### Using the number of layers to reach a target band gap for PbSe (Cmcm)

The task: find the number of layers at which PbSe (Cmcm) has a band gap of 0.910 eV, give or take 0.020 eV. Calculations with rev-vdW-DF2, run in Quantum ESPRESSO 7.5, will answer it. In this tutorial, the only settings we can run are 1, 2, 3 and 4 layers.

As a first run, we take 3 layers. This gives 0.972 eV. That is too high. With only one run, we do not yet know which way to go, so a second run is made at 2 layers. It gives 1.074 eV. The result got worse, which means the direction was wrong. A run at 4 layers, on the other side, gives 0.898 eV. Here the result matches the target of 0.910 eV within the tolerance, and the search ends.